This search seeks the biaxial strain in the (001) plane for which the minimum direct gap of Ba2TiSnO6 (Fm-3m) equals 5.406 eV within 0.030 eV. All runs are GLLB-SC calculations in GPAW 26.7.0. The crystal structures had been relaxed beforehand with a different method, PBEsol. Only the settings -2.4, -1.2, 0, +1.2 and +2.4 % are available for calculation.

Starting at +2.4 %, the result is 4.876 eV. At the starting setting, which lies at one end of the range, the value came out too low. All remaining candidates lie on one side of this setting. Of these, +1.2 % was run next. Its result is 5.065 eV. From a straight line through the last two results, the target lies at about -1.0 %. The next run is at -1.2 % and gives 5.411 eV. The deviation from 5.406 eV is within the tolerance. In total, the search took three runs.